## Worked example: choosing from crystals of three elements by elastic constant C33

Which of 12 crystals of three elements has an elastic constant C33 of 361.68 GPa, to within 10.00 GPa? The elastic constant C33 is calculated with PET-OMat-S in UPET 0.3.1, one candidate at a time.

Earlier calculations have provided the mean nearest-neighbour distance for every candidate. These are collected in the following table.

```
candidate           mean nearest-neighbour distance (Å)
NbAl2Ru3 (P-3m1)                                   2.63
MnFe6Co (P4/mmm)                                   2.45
Ti4SiN3 (P6_3/mmc)                                 2.17
Al3NiCu (P3m1)                                     2.44
Ni2HgPb (P-6m2)                                    2.67
NiCuAg (P3m1)                                      2.56
HfTaC2 (P-6m2)                                     2.18
Ti2CuRh (P4mm)                                     2.61
BaCa2S3 (P-3m1)                                    2.95
TaSiC2 (R3m)                                       1.97
PtWMo2 (P4/mmm)                                    2.79
MgCdO2 (P4/mmm)                                    2.29
```

In earlier results for crystals of three elements, those with a larger mean nearest-neighbour distance have mostly had a lower elastic constant C33, so we choose candidates with this in mind.

We begin with MnFe6Co, and its elastic constant C33 is found to be 240.49 GPa.

That is too low, so we turn to a crystal with a smaller mean nearest-neighbour distance: Ti4SiN3, whose mean nearest-neighbour distance is 2.17 Å. It gives 362.24 GPa.

That matches the target of 361.68 GPa, so this crystal is the one sought.